## Biaxial strain in the (10-10) plane needed for a chosen effective hole mass in Li6AsP (P-6m2)

We looked for the biaxial strain in the (10-10) plane at which the effective hole mass of Li6AsP (P-6m2) comes to 0.469 mₑ, allowing a tolerance of 0.005 mₑ. Each run used optB86b-vdW in VASP. Calculations are available only at the following settings: 0, +1.5, +3 and +4.5 %.

A first calculation at +3 % yields 0.483 mₑ. The value is above the target. With only one point the direction is not yet known, so we tried +4.5 % next and got 0.458 mₑ. Here the available settings are simply too coarse. The target of 0.469 mₑ falls between neighbouring settings +3 % and +4.5 %, and neither result is within the tolerance. Interpolating in a straight line gives about +3.8 %. The closest actual result is 0.458 mₑ, for +4.5 %.